Aim: find the share of Pt replaced by Pd at which Pt2Mo (Immm) has a lattice parameter a of 4.7753 Å, within 0.0008 Å. Method: PBEsol, run in GPAW 26.7.0. Runs are possible only at 0, 37.5, 62.5, 87.5 and 100 %.

A first run is made at 37.5 %. It gives 4.7831 Å. Too high. The direction is not yet known, so a second run is made at 0 %. It gives 4.7922 Å. A straight line through the two latest points meets the target at roughly 70 %. Next is 62.5 %, the nearest available, giving 4.7776 Å. Closer, but not there yet. Going on to 100 % gives 4.7725 Å. A straight line through the last two runs reaches the target at about 79 %. The nearest available setting, 87.5 %, gives 4.7755 Å. That is within the tolerance, so the search ends here.

For reference, the runs above in the order they were made.

| share replaced (%) | a (Å) |
|---|---|
| 37.5 | 4.7831 |
| 0 | 4.7922 |
| 62.5 | 4.7776 |
| 100 | 4.7725 |
| 87.5 | 4.7755 |